Here the biaxial strain in the (0001) plane is varied until the calculated density of YSc2N3 (P-3m1) lies within 0.008 g/cm³ of 4.876 g/cm³. All runs use PET-OMat-S in UPET. The available settings are -1, -0.5, 0, +0.5 and +1 %, and runs at any other setting are not possible.

The search begins at 0 %, where the calculation gives 4.858 g/cm³. The latest result is too low. The next setting is taken from the side indicated by the fact that stretching a crystal usually lowers its density, so the search proceeds to −0.5 %, where the value is 4.897 g/cm³. The settings −0.5 % and 0 % are neighbours among those available, and the target of 4.876 g/cm³ lies between their results, yet neither result falls within the tolerance. The closest is 0 %, with 4.858 g/cm³. A straight line between the two results reaches the target at about −0.23 %.